# On the biaxial strain in the (100) plane at which LiBiO2 (P4mm) attains a prescribed volume per atom

The question is at which biaxial strain in the (100) plane the volume per atom of LiBiO2 (P4mm) reaches 13.87 Å³, to within 0.03 Å³. Calculations with Quantum ESPRESSO 7.5 at the PBE+D3(BJ) level are used to answer it. Calculations are, however, available only at 0, +1.5, +3 and +4.5 %, so the answer must be drawn from these settings alone.

We begin at 0 %, which gives 13.78 Å³.

It is known that stretching a crystal usually gives it more volume. As the result obtained so far is too low, the search moves accordingly to +3 %, where the value is 14.09 Å³.

Drawing a straight line through the two most recent results, one expects the target at roughly +0.9 %. At +1.5 %, the nearest available setting, the value is 13.93 Å³.

Thus no available setting reproduces the target of 13.87 Å³ to within the tolerance. It lies between the values obtained for the adjacent settings 0 % and +1.5 %. The closer is +1.5 %, with 13.93 Å³, and interpolating in a straight line between the two gives about +0.9 %.